## Finding the biaxial strain in the (100) plane that gives AlGa2As2P (I-4m2) the wanted band gap

The target is a band gap of 1.37 eV for AlGa2As2P (I-4m2), within 0.06 eV, and the setting to be found is the biaxial strain in the (100) plane. All runs use G0W0@PBE in VASP. All calculations used structures that had been relaxed beforehand with PBEsol. The available settings are limited to -3.6, -2.4, -1.2 and 0 %, and no runs are possible between or beyond them.

At -3.6 %, the first calculation gives 1.22 eV. The starting setting sat at the edge of what is available, and the value it produced is too low. That leaves only settings on one side. Running -2.4 % next gives 1.54 eV. Since -3.6 % and -2.4 % are adjacent settings and their results enclose 1.37 eV without meeting the tolerance, no setting satisfies the search. The nearest result, 1.22 eV, belongs to -3.6 %. Linear interpolation between the two results suggests about -3.0 % for 1.37 eV.